We seek a crystal among 13 crystals of space group Immm with a maximum zone-centre phonon frequency without LO shift of 551.6 cm⁻¹, within 20.0 cm⁻¹. The maximum zone-centre phonon frequency without LO shift is computed for one candidate at a time. The calculations use rigid-ion Morse in LAMMPS.

The table gives the volume per atom for each candidate. These values come from earlier calculations.

```
candidate  volume per atom (Å³)
SiGe2SnO8                   9.8
Zr2GeO6                    10.4
Si3SnO8                     9.3
Si2GeSnO8                   9.5
Zr4GeO10                   10.6
ZrSi2SnO8                  10.3
SiSn3O8                    11.1
SiGeSn2O8                  10.4
TiSi2GeO8                   9.1
SrCa2O3                    15.9
Zr4TiO10                   10.8
Ca2ZnO3                    12.2
Mg4ZnO5                     9.4
```

The choice rests on earlier results for crystals of space group Immm. There, a larger volume per atom mostly comes with a lower maximum zone-centre phonon frequency without LO shift.

First candidate: SiGe2SnO8, with a maximum zone-centre phonon frequency without LO shift of 1000.6 cm⁻¹.

The value is too high. We choose Ca2ZnO3, whose volume per atom is larger, at 12.2 Å³. It returns 556.3 cm⁻¹.

This crystal fits. The search is complete after two runs.